## The strain along [110] under uniaxial stress at which GaInCu2S4 (I-4) attains a given transverse strain

At what strain along [110] under uniaxial stress does the transverse strain of GaInCu2S4 (I-4) come to -0.435 %, within 0.040 %? This is settled by calculations with HSE06 in the unnamed code. Runs could be performed at -1.5, -0.75, +0.75 and +1.5 % and at no other settings.

A first calculation at -0.75 % gives 0.222 %. It is known that a crystal that is stretched in one direction usually shrinks across it. As the current value is too high, the next run uses +1.5 % and gives -0.442 %. The result meets the target of -0.435 % within the tolerance, so the search stops here.